Of 12 crystals that contain boron, the aim was to identify one with an effective electron mass of 0.69 mₑ, to within 0.02 mₑ. The effective electron mass was obtained with LDA in CP2K, candidate by candidate. The structures used here had previously been relaxed with r2SCAN.

Values of the band gap for all candidates came from earlier calculations and are shown below.

```
candidate        band gap (eV)
Al4GaB3As8 (Cm)          0.532
InBO3 (R-3c)             2.726
Al2BP3 (P3m1)            0.932
ScB4N5 (R3m)             1.253
MgB2H8 (P4_2nm)          5.260
Ga3In2B3N8 (Pm)          0.573
Al2BN3 (P3m1)            4.403
Ga5B2N7 (R3m)            2.489
TlBO3 (R-3c)             0.660
Ga3B2N5 (I-4m2)          2.974
AlGa2BN4 (Pm)            2.549
InTlB2O6 (R-3)           1.513
```

Among crystals that contain boron, earlier results had shown that a larger band gap was mostly accompanied by a larger effective electron mass. I used this to choose the next candidate.

For the first candidate, AlGa2BN4, the calculation gave an effective electron mass of 0.36 mₑ. The result was too low. A candidate with a larger band gap was therefore chosen, Ga3B2N5 at 2.974 eV, and it gave 0.39 mₑ. Since the result was too low, the next candidate was chosen with a larger band gap. This was Al2BN3 (4.403 eV), which gave 0.68 mₑ. It was thus the crystal the search had aimed at, and no further candidates were examined.